Adjusting biaxial strain in the (100) plane to reach a target volume per atom for Al3In2P5 (Imm2)

Question: at which biaxial strain in the (100) plane does the volume per atom of Al3In2P5 (Imm2) reach 21.98 Å³, within 0.05 Å³? Answered with PET-OMAD-S+D3(BJ) calculations in UPET. Only the settings -2, -1, 0, +1 and +2 % are open for runs.

Run 1 at 0 % yields 21.69 Å³. The last result is too low, and stretching a crystal usually gives it more volume. The next run therefore uses +2 % and gives 22.25 Å³. Drawing a straight line through the last two results gives about +1.0 %. +1 % is the nearest setting and yields 21.97 Å³. This meets the target within the tolerance, and no further runs are needed.